At what biaxial strain in the (0001) plane does the strain normal to the plane of TiMo3Te5Se3 (P3m1) reach -0.88 %, within 0.20 %? We answer this with rev-vdW-DF2 calculations in VASP. Only a fixed set of settings can be run: -3, -1.5, +1.5 and +3 %.

The first try is at -1.5 %, and it gives 0.94 %. The last value was too high. Since a crystal that is stretched in a plane usually gets thinner across it, the right move is toward +3 %. The result there is -1.56 %. A straight line through the last two runs reaches the target at about +1.8 %. The nearest available setting is +1.5 %. It gives -0.84 %. That is within the tolerance, so the search stops here.

All the runs above are gathered in the next table. The order is the order in which they were run.

```
strain (%)  normal strain (%)
-1.5                     0.94
3                       -1.56
1.5                     -0.84
```